Going through crystals of space group Imm2 that contain antimony to match a shear modulus

The goal is to find, among 16 crystals of space group Imm2 that contain antimony, one with a shear modulus of 21.9 GPa to within 0.6 GPa. We compute the shear modulus candidate by candidate, using PET-MAD-S 1.6 in UPET 0.3.1. From earlier calculations we already know the formation energy of each candidate:

| candidate | formation energy (eV/atom) |
|---|---|
| GaIn2BiSb2 | -0.163 |
| Al2Ga3Sb3P2 | -0.320 |
| GaIn4Sb3N2 | -0.018 |
| Ga3In2Sb5 | -0.224 |
| Ga2InSbAs2 | -0.325 |
| Al3In2Sb5 | -0.246 |
| Ga5Sb2As2P | -0.344 |
| Ga5Sb3P2 | -0.297 |
| In5Sb2As3 | -0.308 |
| Al2GaSb2P | -0.328 |
| Ga4InSb3P2 | -0.276 |
| Al5SbP4 | -0.598 |
| AlIn2SbP2 | -0.339 |
| Al5Sb4P | -0.321 |
| Al3Sb2As | -0.359 |
| AlGa2Sb2As | -0.313 |

So for crystals of space group Imm2 that contain antimony, earlier results say the formation energy and the shear modulus mostly move in opposite directions. A higher formation energy tends to mean a lower shear modulus, and we pick on that basis.

We start with Al3In2Sb5, whose shear modulus comes out as 24.1 GPa.

That is too high, so a crystal with a higher formation energy comes next: Ga3In2Sb5, with a formation energy of -0.224 eV/atom. It gives 25.0 GPa.

That didn't go as expected. With Ga3In2Sb5 we landed further from the target, so clearly the formation energy isn't all that matters. We are above the target, so a crystal with a higher formation energy comes next. For GaIn2BiSb2, with -0.163 eV/atom, the value is 22.1 GPa.

So the search is over, since this crystal is the one being looked for.